Finding a crystal with a given electron affinity among sheets that contain selenium

The task is to find which of 11 sheets that contain selenium has an electron affinity of 4.998 eV, give or take 0.050 eV. Each candidate is calculated in turn with HSE06@PBE, using GPAW. Before these calculations, each structure was relaxed with another method, PBE. Previous calculations have established the band gap of every candidate. These values are collected in the following table.

```
candidate	band gap (eV)
GaGeSbSe4	0.601
Zr2Se3S	1.450
Pt3Se4S2	2.097
GeSnSe4	0.775
Bi2Se2O	1.501
GeAsSe	2.551
BiSbSeS2	1.118
GaSb3Te4Se2	0.912
Ge4TeSe3	1.438
AlInCdSe4	1.205
Sb4Se5S	1.369
```

Previous results for sheets that contain selenium point to a pattern. Those with a larger band gap tend to have a smaller electron affinity, and this pattern steers the search. Starting with GeSnSe4, we find an electron affinity of 5.485 eV. This is too high, so the next candidate should have a larger band gap: BiSbSeS2, with 1.118 eV. It gives 4.996 eV. The target of 4.998 eV has now been reached closely enough, and this crystal ends the search after two runs.